Determination of the biaxial strain in the (001) plane at which Sr2HfRuO6 (P4/mcc) attains a prescribed volume per atom

The biaxial strain in the (001) plane at which the volume per atom of Sr2HfRuO6 (P4/mcc) attains 12.948 Å³, to within 0.030 Å³, is to be determined. For this purpose, calculations are carried out with PBE using VASP 6.6.1. The settings open to calculation are restricted to -1.2, 0, +1.2 and +2.4 %.

A value of 13.181 Å³ results from the first run, at 0 %. The value obtained so far is too high. Since stretching a crystal usually gives it more volume, the next run is made at -1.2 %, which gives 12.958 Å³. The tolerance is thereby met, and no further runs are needed.